The target is a strain normal to the plane of 0.281 % for ScB2 (P6/mmm), within 0.040 %, and the setting to find is the biaxial strain in the (10-10) plane. The runs used r2SCAN in the unnamed code. We can only run the calculations at -1.6, -0.8, +0.8 and +1.6 %.

I started at -1.6 %, which gives 0.351 %. The value so far is too high. Since a crystal that is stretched in a plane usually gets thinner across it, the next run was -0.8 %, which gave 0.170 %. Between the neighbouring settings -1.6 % and -0.8 %, the result crosses 0.281 %, but neither one is within the tolerance. So no available setting meets the target. The closest result is 0.351 %, from -1.6 %. Linear interpolation puts 0.281 % at about -1.29 %.